Target density for Sr2ZrRuO6 (P4/mbm): scan of strain along [110] under uniaxial stress

Sought: the strain along [110] under uniaxial stress at which Sr2ZrRuO6 (P4/mbm) has a density of 6.243 g/cm³, within 0.006 g/cm³. Calculations with LDA in VASP. Of all settings, only -1, 0, +1 and +2 % can be used for runs.

First run at 0 % gives 6.228 g/cm³. It is known that stretching a crystal usually lowers its density. With the value too low, this favours −1 %, which gives 6.256 g/cm³. The available settings cannot reach 6.243 g/cm³ within tolerance. It falls between the results for the neighbours −1 % and 0 %, of which −1 % is nearer at 6.256 g/cm³. Linear interpolation suggests a setting of about −0.5 %.